### Finding the pressure that gives PtSe2 (CdI2 type) its target density

This part of the work searches over pressure for PtSe2 (CdI2 type) until its density matches 10.115 g/cm³ to within 0.030 g/cm³, using PBE+D3(BJ) calculations in VASP 6.6.1. For now, the set of settings we can run is limited to 0, 1, 2 and 3 GPa.

The first run, at 0 GPa, gives 9.877 g/cm³.

Our current value is too low, and pressure raises the density. That tells us which side to search, so the next setting was 1 GPa, giving 10.030 g/cm³.

From the last two points, a straight line hits the target at roughly 1.6 GPa. The closest setting on offer is 2 GPa, with a result of 10.166 g/cm³.

No setting meets the tolerance. The neighbours 1 GPa and 2 GPa bracket the target of 10.115 g/cm³, with 2 GPa nearer at 10.166 g/cm³. Drawing a straight line between their results, we would expect 10.115 g/cm³ at about 1.6 GPa.